**Which strain along [010] under uniaxial stress gives TaW (Cmmm) the right density**

We want to find the strain along [010] under uniaxial stress at which TaW (Cmmm) has a density of 18.39 g/cm³, give or take 0.02 g/cm³. To get there, we run PBEsol in CP2K. We can only run it at -4.5, -3, -1.5 and 0 %, so those are the settings to pick from.

Our first run is at 0 %, and it comes out at 18.36 g/cm³.

The value so far is too low, and we know that stretching a crystal usually lowers its density. That points us to -1.5 %, which gives 18.44 g/cm³. Neither -1.5 % nor 0 % gets within the tolerance of the target, even though 18.39 g/cm³ falls between their results and there is no setting in between. Of the two, 0 % comes closest, at 18.36 g/cm³. Drawing a line between them, we'd expect to reach the target near -0.6 %.